Which of 10 crystals of space group Pm-3m has a Young's modulus of 311.21 GPa, within 10.00 GPa? We calculate the Young's modulus one candidate at a time with MACE-MPA-0 in MACE 0.3.16. Known values of the mean nearest-neighbour distance, taken from earlier calculations, are given for all candidates in the table.

```
candidate,mean nearest-neighbour distance (Å)
Ba3GeS4,3.139
Na4ClF3,2.548
Lu3GaN4,2.326
ScAl3N4,2.114
Sc3GaN,2.372
Pb4Se3S,3.091
Sn4Se3S,3.004
ScCo3C,2.053
Ge4Se3S,2.808
Sr3NiO4,2.513
```

Guiding the search is a trend seen earlier in crystals of space group Pm-3m, whose members with a larger mean nearest-neighbour distance mostly show a lower Young's modulus. A first run on Ba3GeS4 yields 63.50 GPa. Too low. Moving to a smaller mean nearest-neighbour distance, we try Lu3GaN4 (2.326 Å) and get 310.37 GPa. With this result, the crystal that was looked for is found after two runs.